At which biaxial strain in the (0001) plane does the density of Si7Ge (R3) come to 3.08 g/cm³, within 0.01 g/cm³? This is determined by calculations with PBEsol in GPAW. No settings other than -4.5, -3, -1.5 and 0 % can be run.

The first run, at -1.5 %, gives 3.11 g/cm³. Status: the value is too high. It is known that stretching a crystal usually lowers its density. Setting 0 % lies on the side this indicates, and its result is 3.04 g/cm³. Outcome: no setting found. The results for the neighbouring settings -1.5 % and 0 % enclose the target, 3.08 g/cm³, but each lies outside the tolerance. Of the two, -1.5 % comes closest with 3.11 g/cm³, and interpolating linearly gives the target at roughly -0.9 %.